Searching crystals that contain aluminium for one with a wanted formation energy

To find, among 12 crystals that contain aluminium, the one with a formation energy of -0.5735 eV/atom, within 0.0500 eV/atom, I calculated the candidates one by one using PET-OMat-S in UPET. Earlier calculations give the mean nearest-neighbour distance for every candidate, and I have collected these in the following table.

```
candidate   structure  mean nearest-neighbour distance (Å)
AlInBi2          R-3m                               3.0277
Sc2AlGaN4         I-4                               1.9773
AlGa3SbAs3       Pmm2                               2.5141
La2AlAg5         R-3m                               2.9565
Y2Sc2AlN5        I4mm                               2.1608
AlFeAsN          P3m1                               2.0480
Al2InSb2As      I-4m2                               2.6442
TiAl3Co4        Im-3m                               2.4975
NbAl           P4/mmm                               2.8360
Al5Co2Ir3        C2/m                               2.5232
Mn2Al3Co       P4/mmm                               2.5366
AlGa2InAs4      I-42m                               2.5087
```

Earlier results for crystals that contain aluminium show that those with a larger mean nearest-neighbour distance mostly have a higher formation energy, and I used this to guide the choice. My first choice was Al2InSb2As, and its formation energy turned out to be -0.1951 eV/atom. That is too high, so next I took a crystal with a smaller mean nearest-neighbour distance: TiAl3Co4, whose mean nearest-neighbour distance is 2.4975 Å. It gave -0.5785 eV/atom. That matches -0.5735 eV/atom, so this crystal is the one the search was after.